Which share of S replaced by Se gives ZrS2 (single layer) an effective hole mass of 0.205 mₑ, to within 0.009 mₑ? Calculations with PBE in Quantum ESPRESSO 7.5 are used to find out. Consider only 0, 25, 50, 75 and 100 %, since runs at any other setting are not possible here.

The first run, at 50 %, gives 0.190 mₑ. The first value lies below the target. A second run at 0 % is needed to find the direction, and it yields 0.265 mₑ.

Since the target falls between the values at 0 % and 50 %, we try 25 %, which lies in between, and obtain 0.233 mₑ. No available setting meets the tolerance. The target 0.205 mₑ falls between the results for 25 % and 50 %, which are adjacent settings. The closest result is 0.190 mₑ, at 50 %. A straight line between the two results gives about 41 % for the target.

The following table lists each run in turn, from first to last.

```
share replaced (%)  hole mass (mₑ)
50                           0.190
0                            0.265
25                           0.233
```